Finding the biaxial strain in the (111) plane that gives TiNbCo4 (F-43m) a chosen maximum atomic spin moment

The aim is to find the biaxial strain in the (111) plane at which TiNbCo4 (F-43m) has a maximum atomic spin moment of 0.516 μB, to within 0.030 μB. Each trial setting is calculated with PBEsol using GPAW. Runs are available at 0, +1.2, +2.4 and +3.6 % and at no other settings.

A first calculation at 0 % returns 0.213 μB. With the starting setting at the edge of what is available and its result below the target, the search can only proceed in one direction. It moves to +1.2 %, where the calculation returns 0.332 μB.

Fitting a straight line through the last two runs, we expect the target near +3.1 %. The closest setting available is +3.6 %, and there the result is 0.785 μB. At +2.4 %, the available setting closest to the linear estimate of +2.2 % from the last two runs, the result is 0.537 μB. That is within the tolerance, and the search stops here, after four runs in total.